### Strain along [100] under uniaxial stress required for a given mean nearest-neighbour distance of Zr2HfNbO8 (Pmm2)

For Zr2HfNbO8 (Pmm2), the strain along [100] under uniaxial stress was sought at which the mean nearest-neighbour distance equals 2.0627 Å to within 0.0001 Å, using VASP 6.6.1 with PBEsol. Of all conceivable settings, runs are possible only at -3, -1.5, 0, +1.5 and +3 %.

An initial calculation at 0 % resulted in 2.0621 Å. Because stretching a crystal usually moves its atoms apart, a result that is too low indicates on which side the next setting lies. +1.5 % was therefore run, giving 2.0624 Å. Joining the last two results by a straight line puts the target at roughly +3.0 %. At +3 %, the nearest available setting, the result was 2.0627 Å. This lies within the tolerance, and the search was completed.